Tuning the lattice parameter a of PbO2 (rutile) through the share of Pb replaced by Ge

We look for the share of Pb replaced by Ge that brings the lattice parameter a of PbO2 (rutile) to 4.75 Å (tolerance 0.03 Å), calculating with PET-OMAD-S in UPET 0.3.1. Keep in mind that runs are restricted to 0, 25, 50, 75 and 100 %.

At 25 %, the result is 4.88 Å. The value is above the target. To see which way the setting acts, we try 75 % and get 4.59 Å. Going by a straight line through the last two results, the target should be near 47 %. At 50 %, the nearest setting, we get 4.74 Å. Good enough. The search is finished.